The goal was to find, among 12 crystals of space group P3m1, a crystal with a Fermi velocity of 1.42 ×10⁵ m/s, give or take 0.10 ×10⁵ m/s. Candidates were calculated one by one with PBE in SIESTA.

The mean nearest-neighbour distance of the candidates had been calculated before, and the values appear in the table below.

| candidate | mean nearest-neighbour distance (Å) |
|---|---|
| CuAgIrRu | 2.662 |
| MnFeNi | 2.398 |
| GaCuO2 | 1.934 |
| CoCuPt | 2.570 |
| VWCO | 1.948 |
| HfMoC | 2.190 |
| PtTeS | 2.572 |
| HfCuN2 | 2.036 |
| Mo2GeSn | 2.646 |
| CdGeN2 | 1.962 |
| CuAgSnBi | 2.751 |
| HfSiSnC | 2.151 |

For crystals of space group P3m1, earlier results suggested that a larger mean nearest-neighbour distance usually meant a higher Fermi velocity, so the search followed that lead.

First came CoCuPt, and its Fermi velocity turned out to be 3.51 ×10⁵ m/s. The value was too high, pointing to a smaller mean nearest-neighbour distance. The next candidate, HfSiSnC with 2.151 Å, gave 2.91 ×10⁵ m/s. Too high, and the search moved to a smaller mean nearest-neighbour distance, choosing GaCuO2 (1.934 Å), which gave 1.39 ×10⁵ m/s. This was the crystal in question, since its value lay within the tolerance of the target.